Using Quantum ESPRESSO 7.5 with AM05, we screen 15 crystals that contain silver one by one for a mean nearest-neighbour distance of 2.55 Å within 0.02 Å. Already known for all candidates is the mean atomic mass, shown below.

```
candidate,structure,mean atomic mass (u)
BaAg2O2,P-3m1,77.01
AgPt3,Cu3Au type,173.28
Al2CuAg,P-3m1,56.34
Ag3Pt,Cu3Au type,129.67
BaAg2Se2,P-3m1,102.20
ZrZnAg2Se4,I-42m,86.03
AgNbO3,P4mm,49.75
Al2NiAg,P-6m2,55.13
AgBr,rock salt,93.89
ZnAgP,half-Heusler,68.07
Ag2HgSn,F-43m,133.76
NiAg3,Cu3Au type,95.58
Ag2IBr,P4/mmm,105.64
ZrZnCuAgSe4,I-4,80.49
TiAl2Ag,P-6m2,52.43
```

Earlier results show that crystals that contain silver with a higher mean atomic mass mostly have a larger mean nearest-neighbour distance. The selection follows this trend.

First, NiAg3 is calculated: 2.77 Å. Since the value lies above the target, we turn to ZnAgP, whose mean atomic mass is lower at 68.07 u. It gives 2.55 Å. The search stops here: this is the crystal sought.